Problem: which of 11 platinum-doped crystals has a change in volume per atom of 1.25 %, within 0.10 %? The change in volume per atom is calculated with LDA in VASP 6.6.1, one candidate at a time. The distance to the site's neighbours of each candidate is known from earlier calculations:

```
candidate  crystal structure                                                                defect  mean distance to neighbours (Å)
Al10CoMo                 R-3                                            Pt-doped, cell of 48 atoms                           2.7737
W                        bcc                                            Pt-doped, cell of 32 atoms                           2.7562
VMnO4                   Cmmm                                            Pt-doped, cell of 24 atoms                           1.9713
Al6CuAg               P4/mmm                                            Pt-doped, cell of 32 atoms                           2.7656
Co3NiSi8                Pmmm                                            Pt-doped, cell of 24 atoms                           2.4434
Cr3Fe3Ir2              P-6m2                                            Pt-doped, cell of 24 atoms                           2.5706
GaCuSe2                I-42d  Pt-doped, +0.75% biaxial strain in the (001) plane, cell of 32 atoms                           2.4379
Fe7Co                  Im-3m                                            Pt-doped, cell of 32 atoms                           2.4796
Ag                       fcc                                            Pt-doped, cell of 27 atoms                           2.8182
CoNi3Si8                C2/m                                            Pt-doped, cell of 36 atoms                           2.4483
AuPd                    R-3m                                            Pt-doped, cell of 32 atoms                           2.7757
```

Among platinum-doped crystals, a larger distance to the site's neighbours has mostly gone with a smaller change in volume per atom in earlier results, so the search uses this as a guide.

1. Starting with Pt-doped W, the result is -0.05 %.
2. Since the value is too low, the search moves to a smaller distance to the site's neighbours. The choice is Pt-doped CoNi3Si8 (2.4483 Å), which gives 2.00 %.
3. Drawing a straight line through the last two results gives a distance to the site's neighbours of about 2.5609 Å for the target. Next, then, is Pt-doped Cr3Fe3Ir2 (2.5706 Å), with 1.93 %.

Answer: none of the remaining candidates. To reach the target of 1.25 %, the wanted crystal would need a distance to the site's neighbours from 2.5706 Å to 2.7562 Å, judging by the results so far and the rule used in the search. No untried candidate lies in that range. The nearest result came from Pt-doped Cr3Fe3Ir2, at 1.93 %.